Calculations with rev-vdW-DF2 in VASP determine at which biaxial strain in the (010) plane the mean nearest-neighbour distance of ZrMo3S8 (Imm2) comes to 2.448 Å within 0.001 Å. The available settings are limited to -2, -1, 0, +1 and +2 %.

The search begins at 0 %, which gives 2.434 Å. We know that stretching a crystal usually moves its atoms apart. As the present value is too low, the search continues with +1 % and obtains 2.440 Å. From a straight line through the two most recent runs, the target lies at roughly +2.3 %. At +2 %, the closest available setting, we find 2.447 Å. The search therefore ends after three runs, since the result falls within the tolerance.